The question is at which biaxial strain in the (001) plane the minimum direct gap of WMo2TeO12 (Cm) reaches 0.877 eV, within 0.010 eV. We answer it with PBEsol calculations in GPAW 26.7.0. We can only run the calculation at a fixed set of settings, namely -1.5, -1, -0.5 and 0 %.

We start at 0 % and get 0.785 eV. So the opening run was at the edge of the range, and it gave too low a value. There is no room to go further out, which means every remaining candidate is on one side. We take −0.5 % next and get 0.877 eV. This is close enough to the target of 0.877 eV, and we can stop.